At which biaxial strain in the (0001) plane does the in-plane stress of Ga2InN3 (P3m1) reach -3.810 GPa, within 0.700 GPa? We answer this with PBEsol calculations in Quantum ESPRESSO. The setting can take the values -2, -1, +1 and +2 %, and runs at intermediate settings are not possible.

The first run, at +2 %, gives 6.203 GPa.

Setting +1 % is tried next and gives 3.241 GPa. The choice follows from the last result being too high, since more stretching needs more tensile stress.

Drawing a straight line through the last two points gives about -1.4 %. The nearest setting we can use, -1 %, yields -3.467 GPa.

With this, the target is met and the search is complete.